Task: among 13 lead-doped crystals that contain silicon, find one with a substitution energy of 0.49 eV, within 0.10 eV. I compute one candidate at a time, using PBEsol in the unnamed plane-wave code. Known distances to the site's neighbours of the candidates, from earlier calculations:

\begin{tabular}{lrrr}
\hline
candidate & crystal structure & defect & mean distance to neighbours (Å) \\
\hline
Ni2Pt2SiGe3 & Pm & Pb-doped, cell of 32 atoms & 2.813 \\
ScInSi2O7 & C2 & Pb-doped, cell of 44 atoms & 2.354 \\
NbSiAs & P4/nmm & Pb-doped, cell of 24 atoms & 2.911 \\
MgSi & P-1 & Pb-doped, cell of 36 atoms & 3.001 \\
W2MoSi5Ge & Cm & Pb-doped, cell of 36 atoms & 2.740 \\
Ag2SiTe3 & Cmc2\_1 & Pb-doped, cell of 36 atoms & 3.157 \\
BaCuSi2P3 & P2\_1/m & Pb-doped, cell of 28 atoms & 2.629 \\
SiO2 & P3\_221 & Pb-doped, cell of 27 atoms & 2.033 \\
FeCo2Si & Heusler & Pb-doped, cell of 32 atoms & 2.562 \\
Ta2Si & I4/mcm & Pb-doped, cell of 24 atoms & 3.063 \\
Ni4Si3Ge & R3 & Pb-doped, cell of 32 atoms & 2.621 \\
Y5Si3 & P6\_3/mcm & Pb-doped, cell of 32 atoms & 3.246 \\
Si2GeSn & P-6m2 & Pb-doped, cell of 32 atoms & 2.628 \\
\hline
\end{tabular}

I rely on a trend seen in earlier results for lead-doped crystals that contain silicon: a larger distance to the site's neighbours usually means a lower substitution energy.

Starting with Pb-doped SiO2: 7.50 eV. Too high. Moving to a larger distance to the site's neighbours, the next choice is Pb-doped Y5Si3 (3.246 Å), which yields 0.53 eV. That matches 0.49 eV, so the search ends here.